One by one, 14 crystals that contain nitrogen are calculated with r2SCAN+D3(BJ)-ATM+SOC in the unnamed code, with the goal of finding a density of 10.474 g/cm³ within 0.400 g/cm³.

For every candidate, the mean atomic mass is known in advance and is given in the following table.

| candidate | structure | mean atomic mass (u) |
|---|---|---|
| ScB5N6 | P3m1 | 15 |
| Hf4CN2 | I-4m2 | 108 |
| TaNb2N3 | R32 | 68 |
| InB5N6 | P3m1 | 21 |
| TeH4CN2 | Pnma | 21 |
| Zr4CN2 | I-4m2 | 58 |
| Hf2GeN4 | I-42d | 69 |
| NbN | WC type | 53 |
| Ta2NbN3 | R32 | 83 |
| H4CSN2 | Pmc2_1 | 10 |
| Ti4CN2 | I-4m2 | 33 |
| TaN | WC type | 97 |
| H4SeCN2 | Pmc2_1 | 15 |
| Al2GaInN4 | P-6m2 | 37 |

Within crystals that contain nitrogen, earlier results link a higher mean atomic mass to a higher density in most cases, which offers a guide for the search. We begin with Hf4CN2, for which the calculation gives 13.302 g/cm³. Being above the target, this result leads us to Ta2NbN3, which has a lower mean atomic mass of 83 u. The calculation returns 12.808 g/cm³. As the value is too high, the next candidate should have a lower mean atomic mass. For TaNb2N3, with 68 u, the calculation gives 10.509 g/cm³. The search thus ends with this crystal, which matches the target of 10.474 g/cm³ within the tolerance. In total it took three runs.